A hunt through crystals that contain cadmium for a target band gap

The search is for one of 11 crystals that contain cadmium with a band gap of 2.022 eV, give or take 0.090 eV. Each candidate is calculated in turn with PBEsol+U in VASP.

The table below gives the mean atomic mass, which is known for all candidates:

```json
[
  {"candidate": "CdCoF4 (Cmmm)", "mean atomic mass (u)": 41.22},
  {"candidate": "Cd2HgSeS2 (Imm2)", "mean atomic mass (u)": 94.75},
  {"candidate": "ZnAl4CdO8 (F-43m)", "mean atomic mass (u)": 29.55},
  {"candidate": "AlCd2AgO4 (I-42m)", "mean atomic mass (u)": 52.96},
  {"candidate": "CdTe (zinc blende)", "mean atomic mass (u)": 120.00},
  {"candidate": "MgCr4CdSe8 (F-43m)", "mean atomic mass (u)": 69.75},
  {"candidate": "ZnAlGa3CdO8 (R3m)", "mean atomic mass (u)": 38.71},
  {"candidate": "MgCd3Se2S2 (P3m1)", "mean atomic mass (u)": 72.95},
  {"candidate": "CdAg (CsCl type)", "mean atomic mass (u)": 110.14},
  {"candidate": "ZnCd2SeS2 (Imm2)", "mean atomic mass (u)": 72.22},
  {"candidate": "Mg4CdSe4S (Imm2)", "mean atomic mass (u)": 55.76}
]
```

Among crystals that contain cadmium, a higher mean atomic mass has mostly gone together with a smaller band gap in earlier results. That helps decide which candidate to try.

Our first calculation, for ZnCd2SeS2, gives 1.197 eV.

The result is below the target, so we turn to a crystal with a lower mean atomic mass, namely AlCd2AgO4 (52.96 u), which gives 0.000 eV.

The result for AlCd2AgO4 moved away from the target, against the rule of thumb, so the mean atomic mass is not all that counts. The search goes on. Since the value falls short, we look for a lower mean atomic mass and choose ZnAl4CdO8, with 29.55 u. Its result is 3.325 eV.

A straight line through the last two results puts the target at a mean atomic mass of about 38.72 u. Of the crystals left, ZnAlGa3CdO8 comes closest, at 38.71 u, and it gives 2.323 eV.

On a straight line through the last two results, the target falls at a mean atomic mass of about 41.46 u. So we try CdCoF4, the closest one left at 41.22 u, and get 1.960 eV.

This is the crystal we were looking for.